The task is to find a crystal with a minimum direct gap of 0.76 eV, within 0.10 eV. There are 15 crystals that contain tin to choose from. We calculate them one by one with r2SCAN in VASP. The table shows the formation energy for each candidate. These values come from earlier calculations.

```
candidate      structure  formation energy (eV/atom)
HfSnTe2Se2            C2                     −0.5688
NaLaSn2O6          Fm-3m                     −2.2892
Cs2CdSnBr2Cl4     I4/mmm                     −1.6376
Ti4PdPt3Sn4        P-43m                     −0.8686
CaSn2PbO6          Fm-3m                     −1.9680
Si6SnC7              R3m                     −0.1142
ZrSnPb2O6           Amm2                     −2.1859
Mg2GeSn2O8          C2/m                     −2.1400
Cd5SnSeS5             Cm                     −0.6810
SnPbI2F2            P4mm                     −1.6281
SnSiO4          P2_12_12                     −2.2328
Si3SnO8             C2/m                     −2.5616
ZrPtSn2Se8          C2/m                     −0.6651
Sr2HfSnO6          Fm-3m                     −3.1202
CaGeSn2O6         P4/mmm                     −1.7306
```

Earlier results for crystals that contain tin show a pattern. Those with a higher formation energy mostly have a smaller minimum direct gap. We use this to choose the next candidate.

We start with SnSiO4. The result is 3.37 eV. The result is too high. A crystal with a higher formation energy should help. We choose HfSnTe2Se2, at −0.5688 eV/atom, and get 0.72 eV. It is within the tolerance, so the search ends with this crystal.